Our task is to locate the pressure that brings the effective hole mass of ScGe2SbTe5 (P3m1) to 0.090 mₑ, within 0.004 mₑ, by means of HSE06 calculations in VASP. The geometries were not optimized anew: they had been relaxed beforehand with r2SCAN+rVV10. The admissible settings for a run are 0, 1, 2 and 3 GPa. No other values can be treated.

The calculation at 0 GPa, our starting point, gives 0.154 mₑ. The first run was made at the extreme setting, and the value obtained is too high. Only settings on one side remain, so 1 GPa is taken next. It gives 0.115 mₑ.

A straight line through the last two runs reaches the target at about 1.6 GPa. The nearest available setting is 2 GPa, which gives 0.090 mₑ. The result therefore meets the target within the tolerance. In total, three runs were needed.